Goal: find the share of Ga replaced by Sc at which AlGa3O6 (R3) has a volume per atom of 10.2 Å³ (±0.1 Å³). All runs used PBE in Quantum ESPRESSO. Runs are only available at 0, 33.3, 66.7 and 100 %.

Starting at 0 %: 9.7 Å³. 33.3 % comes next, because the first run sat at the limit of the settings and fell short, leaving only one side. It gives 10.2 Å³. Close enough to 10.2 Å³, so that ends the search after two runs.